At which biaxial strain in the (0001) plane does the density of Al2SbP (P3m1) reach 3.573 g/cm³ within 0.010 g/cm³? Determined by calculations with PBEsol in GPAW 26.7.0. The available settings are limited to -4.5, -3, -1.5 and 0 %.

At 0 %: 3.500 g/cm³. As stretching a crystal usually lowers its density, a value that is too low points to -3 %. That run gives 3.662 g/cm³. A straight line through the last two runs reaches the target at about -1.4 %. The nearest available setting, -1.5 %, gives 3.580 g/cm³. That matches 3.573 g/cm³ within tolerance, and the search stops here, after three runs.